## The volume per atom of ScAlO3 (R3c) as a function of pressure: locating the target

For ScAlO3 (R3c), we are looking for the pressure that gives a volume per atom of 9.070 Å³ within 0.020 Å³. Each run is an LDA calculation in SIESTA 5.4.2. For now, the set of settings we can run is limited to 0, 2.5, 5 and 7.5 GPa.

First up is the run at 0 GPa, which gives 9.428 Å³. Our current value is too high, and pressure lowers the volume per atom. That tells us which side to search, so the next setting was 2.5 GPa, giving 9.305 Å³. Drawing a straight line through the last two results puts the target near 7.3 GPa. We ran the closest available setting, 7.5 GPa, and got 9.077 Å³. With that inside the tolerance, we can stop. The search used three runs altogether.